## Search for the pressure that sets the lattice parameter c of BaO2 (Pnma)

The aim is to find the pressure at which BaO2 (Pnma) has a lattice parameter c of 4.297 Å, within 0.004 Å. The lattice parameter c is calculated with r2SCAN in the unnamed code. Calculations are available only at 0, 1.5, 3 and 4.5 GPa.

A first calculation at 0 GPa gives 4.331 Å.
It is known that pressure usually shortens the lattice parameters. With the value so far too high, the search moves to 3 GPa, which yields 4.268 Å.
A straight line through the two latest runs meets the target at roughly 1.6 GPa. The next run is therefore at 1.5 GPa, the nearest available setting, giving 4.297 Å.
The result lies within the tolerance, so the search stops here.